Finding the share of Zr replaced by Ti at which ZrSeS (P6_3mc) reaches a set band gap

This search looks for the share of Zr replaced by Ti that gives ZrSeS (P6_3mc) a band gap of 1.30 eV, within 0.05 eV. All runs use HISS in the unnamed code. Structures come from an earlier relaxation with r2SCAN+D3(BJ). Calculations can be done for 0, 25, 50 and 75 % and for no other settings.

The search starts at 0 %, which gives 1.73 eV. Run one was at an extreme setting. The value was above the target. Only one direction is left to search. 50 % was tried next. Result: 1.02 eV. By a straight line through the last two results, the target lies near 30 %. 25 % is the closest setting available. It yields 1.32 eV. The target was 1.30 eV. This result is within the tolerance. No further runs are needed.